We want the share of Sb replaced by As at which AlGa2InSb4 (Cm) has a bulk modulus of 52.16 GPa, within 0.90 GPa. To find it, runs are made with SevenNet-l3i5 in SevenNet. The choice of settings is limited to 0, 25, 50 and 75 %, and no further values can be calculated.

At 25 %, the starting point, the result is 41.59 GPa. The result falls short of the target, but it does not tell us which way to go. A second run at 0 % gives 33.88 GPa. The last two points, joined by a straight line, reach the target at about 59 %. The closest available setting, 50 %, gives 47.51 GPa. A linear estimate from the last two runs puts the target at roughly 67 %. We therefore run at 75 %, the closest available setting, and obtain 52.74 GPa. The value lies inside the tolerance, so the search finishes with four runs.